**Which of the crystals that contain antimony has the desired effective electron mass?**

Our goal is an effective electron mass of 0.879 mₑ, within 0.050 mₑ, and the candidates are 14 crystals that contain antimony. Each is calculated separately with PBE using GPAW.

From earlier calculations, we know the band gap of each candidate. The values are collected in the table below.

```
candidate     structure  band gap (eV)
Cs2LiSbI4Br2         Pm          0.496
B6Sb               R-3m          2.109
Al3Ga2Sb3As2         Cm          0.363
LuSbO4         P2_12_12          1.529
Cs2Na2Sb2O5          Cm          2.735
Cs3BiSbBr9         P3m1          2.313
Al2GaSb3          I-4m2          0.623
Al2SbAs          Pmc2_1          0.879
BiSb3Te4Se2          Pm          0.424
Ag3SbSe3            R3c          0.618
Na4VSbAs4          I222          0.902
ScAlSb2             R3m          0.858
Al3In2Sb5           R3m          0.392
Zr2Rh2BiSb          R3m          1.054
```

In earlier results for crystals that contain antimony, a larger band gap has mostly been accompanied by a larger effective electron mass. We use this trend to decide which of the candidates to examine.

1. The first candidate is Cs2LiSbI4Br2, and its effective electron mass comes out as 0.199 mₑ.
2. Being below the target, the result points toward a larger band gap, so we calculate LuSbO4 (1.529 eV) and find 0.342 mₑ.
3. That result is too low, so a crystal with a larger band gap comes next: Cs3BiSbBr9, whose band gap is 2.313 eV. It gives 0.443 mₑ.
4. Since the value lies below the target, we turn to a crystal with a larger band gap, namely Cs2Na2Sb2O5 with 2.735 eV, and obtain 0.896 mₑ.

This crystal is therefore the one the search was looking for.